For AlIr (CsCl type), the question was which pressure would bring the maximum zone-centre phonon frequency without LO shift to 311.75 cm⁻¹, within 2.00 cm⁻¹. Runs with PBEsol in Quantum ESPRESSO 7.5 were made to settle it. Only 0, 4, 8, 12 and 16 GPa were open to calculation, so the answer had to be chosen from among these values.

We began at 0 GPa and obtained 292.26 cm⁻¹.

With the first run at the end of the available range and its result too low, every remaining candidate lay on one side. We took 8 GPa next and obtained 313.01 cm⁻¹.

With the result inside the tolerance around the target of 311.75 cm⁻¹, the search finished after two runs.

Had we wanted exactly 311.75 cm⁻¹, interpolation between the runs suggested a setting of about 7.51 GPa.